### Lattice parameter a of Al (fcc) as a function of share of Al replaced by Pb, and where it meets the target

We want to know at which share of Al replaced by Pb the lattice parameter a of Al (fcc) comes to 4.0512 Å, give or take 0.0050 Å. The calculations were done with EAM in LAMMPS. I should say that runs are possible at 0, 1.85, 3.7 and 6.25 % and at nothing in between.

I started at 3.7 %, which gave 4.1121 Å. This is above the target, but a single run doesn't show which way to move. A second run at 1.85 % gave 4.0833 Å. Since the last step helped but didn't go far enough, I continued to 0 %. The result was 4.0502 Å. This result is close enough to 4.0512 Å, so no further runs are needed. The search took three runs in total. An interpolation between the runs suggests that exactly 4.0512 Å would be reached near 0.06 %.